Finding the biaxial strain in the (001) plane that gives W2Mo2TeSe7 (Pm) the wanted volume per atom

For W2Mo2TeSe7 (Pm) we search for the biaxial strain in the (001) plane that gives a volume per atom of 20.37 Å³ within 0.06 Å³. Each run is a PBE+D3(BJ) calculation in VASP 6.6.1. Runs are possible only at -2, -1, 0, +1 and +2 %.

Our first setting is -1 %. It gives 20.05 Å³. The current result is too low. It helps to recall that stretching a crystal usually gives it more volume. Following that, we moved to 0 %, with a result of 20.37 Å³. The result lies within the tolerance, and we stop the search at this point.